Crystals that contain sulfur screened for a target minimum direct gap

We seek, among 10 crystals that contain sulfur, a crystal with a minimum direct gap of 2.57 eV. A deviation of 0.05 eV is accepted. Each candidate is calculated separately with PBE+D3(BJ), using VASP 6.6.1.

The mean nearest-neighbour distance of each candidate is known from earlier calculations. The values are listed below.

```
candidate     structure  mean nearest-neighbour distance (Å)
Zr2Sn2SeS7         P3m1                                2.580
Cu2WS4            P-42m                                2.261
CdS         zinc blende                                2.539
Bi2Te2S             R3m                                2.971
In4SeS3              P1                                2.579
AlPS4              I222                                2.096
Sb6Te6Se2S           Cm                                2.912
ZrHf2TiS8          C2/m                                2.491
Ga2In4Se5S           Cm                                2.527
GaBiCS              R3m                                2.136
```

The choice is guided by a trend. For crystals that contain sulfur, those with a larger mean nearest-neighbour distance mostly show a smaller minimum direct gap. First, Ga2In4Se5S is calculated. Its minimum direct gap is 0.47 eV. The value is too low. A smaller mean nearest-neighbour distance is called for, so GaBiCS comes next (2.136 Å). The result is 1.56 eV. The result lies below the target. We therefore turn to a crystal with a smaller mean nearest-neighbour distance: AlPS4, at 2.096 Å. Its value is 2.56 eV. This is the crystal we were looking for.